Using MACE-MPA-0 in MACE 0.3.16, I calculated the Debye temperature for one candidate at a time, to find which of 10 crystals that contain bismuth reaches 271 K within 20 K.

The known values of mean atomic mass for the candidates are these:

```
candidate	structure	mean atomic mass (u)
Ca8Bi3SbO2	Amm2	78.7
KSn2BiO6	P4/mmm	58.1
LiTi2BiO6	P4/mmm	40.8
Al2Ga2Bi2S9	Pbam	60.0
CuAuSn6Bi2	C2	139.1
Mg3BiAs2P	P-6m2	66.1
K2NbBiO6	Fm-3m	47.6
CuAg2Bi	P3m1	122.1
K2TlBi3S6	C2/m	91.8
Rh2Bi	antifluorite	138.3
```

The search was guided by a trend seen in earlier results for crystals that contain bismuth, namely that a higher mean atomic mass mostly comes with a lower Debye temperature. The first candidate was CuAuSn6Bi2, for which the Debye temperature came out as 106 K. To bring the value up, the next crystal needed a lower mean atomic mass. I took K2TlBi3S6, with 91.8 u, and the result was 210 K. From a linear estimate through the last two results, a mean atomic mass of about 64.1 u would be needed. The nearest candidate left was Mg3BiAs2P, at 66.1 u, giving 180 K. Contrary to the rule of thumb, Mg3BiAs2P moved the result away from the target. The mean atomic mass clearly does not decide the matter alone, and the search went on. To bring the value up, the next crystal needed a lower mean atomic mass. I took K2NbBiO6, with 47.6 u, and the result was 532 K. Joining the last two results by a straight line suggests a mean atomic mass of about 61.3 u. I took Al2Ga2Bi2S9 (60.0 u), the nearest of those left, and obtained 261 K. This is the crystal I was looking for, so the search ends here.